**Finding the pressure that gives ScHO2 (Cmc2_1) a target lattice parameter a**

At which pressure does the lattice parameter a of ScHO2 (Cmc2_1) reach 3.22 Å, within 0.01 Å? We answer this with CHGNet 0.3.0+D3(BJ) calculations in the chgnet package. Calculations can be done at 0, 2, 4 and 6 GPa only.

A first calculation at 6 GPa yields 3.20 Å. The last result is too low, and pressure usually shortens the lattice parameters. The next setting is 4 GPa. It yields 3.22 Å. This lies within the tolerance. The search stops here, after two runs.